# Screening films that contain germanium by their electron affinity

Which of 10 films that contain germanium has an electron affinity of 5.7 eV, within 0.1 eV? To find out, we calculate the electron affinity with revPBE in GPAW, one candidate at a time. Keep in mind that a different method, PBE, was used to relax the crystal structures before these calculations were done. For each candidate, the band gap is known from previous calculations. These values are collected here.

<table>
<tr><th>candidate</th><th>crystal structure</th><th>film</th><th>band gap (eV)</th></tr>
<tr><td>Si4GeSn(100)</td><td>Imm2</td><td>8.1 Å, H-capped</td><td>0.98</td></tr>
<tr><td>Si3GeSn2C4(11-20)</td><td>P3m1</td><td>3.4 Å</td><td>0.87</td></tr>
<tr><td>GeO2(100)</td><td>Pbcn</td><td>4.4 Å</td><td>2.15</td></tr>
<tr><td>Ge2TeS(010)</td><td>Cm</td><td>6.1 Å</td><td>0.96</td></tr>
<tr><td>ZnGeN2(010)</td><td>Pna2_1</td><td>9.7 Å</td><td>1.57</td></tr>
<tr><td>GeSnO4(001)</td><td>P2_1/c</td><td>7.7 Å</td><td>1.13</td></tr>
<tr><td>SiGeSn2(110)</td><td>C2/m</td><td>12.2 Å, H-capped</td><td>0.88</td></tr>
<tr><td>SiGeO4(100)</td><td>P-42_1m</td><td>8.7 Å</td><td>2.84</td></tr>
<tr><td>Si2GeSn3(010)</td><td>Imm2</td><td>6.5 Å, H-capped</td><td>0.46</td></tr>
<tr><td>TiGeO4(010)</td><td>Cmmm</td><td>16.3 Å</td><td>1.09</td></tr>
</table>

Earlier results for films that contain germanium show that those with a larger band gap mostly have a larger electron affinity. We used this to guide our choice of candidates.

First we calculate Si4GeSn(100), which gives 3.5 eV.

This is too low, so we next take a crystal with a larger band gap: GeO2(100), whose band gap is 2.15 eV. It gives 5.7 eV.

That matches the target of 5.7 eV, and so this crystal is the one sought. The search took two runs in total.